Which of 11 crystals that contain zinc has a minimum direct gap of 0.94 eV, to within 0.07 eV? The minimum direct gap is calculated with LDA in CP2K, one candidate at a time. We start from the following table, which gives the known mean atomic mass of each candidate.

| candidate | mean atomic mass (u) |
|---|---|
| ZnGeN2 (Pna2_1) | 42 |
| Zn4Te3Se (P-4m2) | 90 |
| Mg2ZnCdSeS3 (Cm) | 50 |
| Zn5Te4S (R3m) | 87 |
| InGaZnO4 (R3m) | 45 |
| Zn5HgSe6 (Pm) | 83 |
| Zn2GaPN4 (I-4) | 36 |
| ZnSnO3 (R-3) | 46 |
| Zn3CdSe4 (P-4m2) | 78 |
| CaZn2P2 (P-3m1) | 47 |
| CaZnO2 (Cmmm) | 34 |

Previous results for crystals that contain zinc suggest that a higher mean atomic mass generally accompanies a smaller minimum direct gap. The choice of candidate is guided by this.

The search opens with Zn5HgSe6, which gives 0.57 eV. Too low, so a lower mean atomic mass is wanted. We take Mg2ZnCdSeS3 (50 u), which yields 1.82 eV. Drawing a straight line through the two most recent results, we expect the target near a mean atomic mass of 73 u. The closest remaining candidate is Zn3CdSe4, at 78 u, which yields 0.90 eV. This is the crystal that meets the target of 0.94 eV, and we stop after three runs.